The question for NiSi2 (fluorite) is at which thickness of a film with (110) faces its mean nearest-neighbour distance reaches 2.3113 Å, within 0.0010 Å. We are answering it with PBEsol calculations in VASP 6.6.1. Only 5.7, 7.6, 9.5 and 11.5 Å are open to us as settings for the runs.

Starting from 5.7 Å, we get 2.3167 Å. A value that is too high from the very end of the range narrows things down to one side. Our next run therefore used 9.5 Å, and it returned 2.3019 Å. Since the target falls between what we got at 5.7 Å and at 9.5 Å, the next run is at 7.6 Å, between the two. The result is 2.3111 Å. That does it. At 7.6 Å the result is 2.3111 Å, which meets the target of 2.3113 Å, after three runs in total.